A prescribed lattice thermal conductivity at 300 K for CaF2 (fluorite) and the pressure required to reach it

For CaF2 (fluorite), the pressure is sought at which the lattice thermal conductivity at 300 K amounts to 12.01 W/(m K), with a tolerance of 1.00 W/(m K). Calculations with PET-MAD-S 1.6 in UPET serve to find it. The settings open to calculation are restricted to 0, 5, 10 and 20 GPa.

The first run, at 0 GPa, gives 8.79 W/(m K). A value that is too low was obtained in the first run, which used the end point of the range of settings. The remaining settings all lie on one side of it, and 10 GPa is taken next. It gives 19.28 W/(m K). From a straight line through the two most recent results, the target is expected at about 3.1 GPa. At 5 GPa, the closest setting available, 13.77 W/(m K) is obtained. The target of 12.01 W/(m K) lies between the results for the neighbouring settings 0 GPa and 5 GPa, but neither result falls within the tolerance. The closest is obtained at 5 GPa, with 13.77 W/(m K). A linear interpolation between the two results reaches the target at about 3.2 GPa.

For reference, the runs are summarised below in the sequence in which they were made.

| pressure (GPa) | lattice thermal conductivity at 300 K (W/(m K)) |
|---|---|
| 0 | 8.79 |
| 10 | 19.28 |
| 5 | 13.77 |